The aim is to identify, among 11 crystals of space group Im-3m, one with a formation energy of −0.217 eV/atom within 0.010 eV/atom. The candidates are calculated one after the other with optB86b-vdW in VASP 6.6.1.

The table below lists the known mean atomic mass of each candidate.

```
candidate,mean atomic mass (u)
Sc4Al3Ru,45.2
Nb3W5,149.7
InNi4Ge3,70.9
V3W5,134.0
TiNi4Ge3,62.6
MnNi4Ge3,63.4
GaNi4Ge3,65.3
Ta4Al3Ru,113.2
Ta3W5,182.8
AlNi4Ge3,60.0
Ti3W5,132.9
```

The choice is guided by a trend seen in earlier results for crystals of space group Im-3m: among them, a higher mean atomic mass mostly goes with a higher formation energy.

The search begins with Ta3W5, and its formation energy is found to be −0.102 eV/atom. The value is too high. The next candidate is therefore Nb3W5, whose mean atomic mass is lower, at 149.7 u, and for which −0.067 eV/atom is obtained. The result obtained for Nb3W5 does not follow the expected trend and moves away from the target. Hence the mean atomic mass is not all that counts, and additional candidates are calculated. A crystal with a lower mean atomic mass is needed because the last value is too high. The choice falls on Ta4Al3Ru (mean atomic mass 113.2 u), which gives 0.034 eV/atom. The result for Ta4Al3Ru moved away from the target, contrary to the rule of thumb, so the mean atomic mass evidently does not account for everything. The search is continued. Since the value exceeds the target, a candidate with a lower mean atomic mass is chosen, namely AlNi4Ge3 (60.0 u). The calculation yields −0.218 eV/atom. Since this value lies within the tolerance, the crystal is identified as the one that was sought, four runs having been made in all.